Here the task is to find, among 12 films with (010) faces, a crystal whose band gap is 3.7 eV, with a tolerance of 0.1 eV. Each candidate is calculated separately with r2SCAN+D3(BJ)-ATM, running the unnamed code. Here is the mean nearest-neighbour distance of each candidate, as found in earlier calculations.

| candidate | crystal structure | film | mean nearest-neighbour distance (Å) |
|---|---|---|---|
| Nb2Se3(010) | P2_1/m | 3.4 Å | 2.52 |
| Ga2O3(010) | Pbcn | 10.0 Å | 1.91 |
| Na5LiC6(010) | Imm2 | 12.1 Å | 1.87 |
| Ag2S3(010) | Fdd2 | 12.3 Å | 2.23 |
| ZnHg2Te2S(010) | – | 13 Å, S at the surface | 2.54 |
| YScInN3(010) | Imm2 | 7.1 Å | 2.28 |
| Al2SiGeO7(010) | Cm | 11.8 Å | 1.70 |
| TaNbO5(010) | P2_1/m | 7.7 Å | 1.86 |
| Y2ScInN4(010) | C2/m | 8.4 Å | 2.22 |
| BaZnF4(010) | Cmc2_1 | 14.6 Å | 2.10 |
| Ba6NO3F2(010) | C2/m | 11.7 Å | 2.60 |
| La5As4P(010) | Immm | 6.1 Å | 2.96 |

Among films with (010) faces, a larger mean nearest-neighbour distance has mostly gone with a smaller band gap in earlier results, so I let that steer the search.

To begin, I calculate ZnHg2Te2S(010) and obtain a band gap of 0.5 eV.

Since the value lies below the target, I choose a crystal with a smaller mean nearest-neighbour distance. This is TaNbO5(010) (1.86 Å), which gives 3.0 eV.

That is too low, so I turn to a crystal with a smaller mean nearest-neighbour distance: Al2SiGeO7(010), at 1.70 Å. It gives 3.7 eV.

That is within the tolerance, so this is the crystal I was looking for.